I looked for the strain along [001] under uniaxial stress that brings the electronic permittivity of TiO2 (P4_2/mnm) to 8.024, within 0.010, using PBEsol in Quantum ESPRESSO 7.5. We can only run at 0, +1, +2 and +3 %, which means the closest match among those is the best we can report.

At 0 %, the first calculation comes out at 7.880. That first value was too low, and because it came from the setting at the edge of the range, there's just one direction left to try. +1 % came next and gave 7.947.

The linear estimate from the last two runs is about +2.1 %. I used the nearest available setting, +2 %, and got 8.022. That sits within the tolerance of the target, so no further runs are needed. Total: three runs.

All of the runs mentioned so far are collected here, oldest first:

```
strain (%)  electronic relative permittivity
0                                      7.880
1                                      7.947
2                                      8.022
```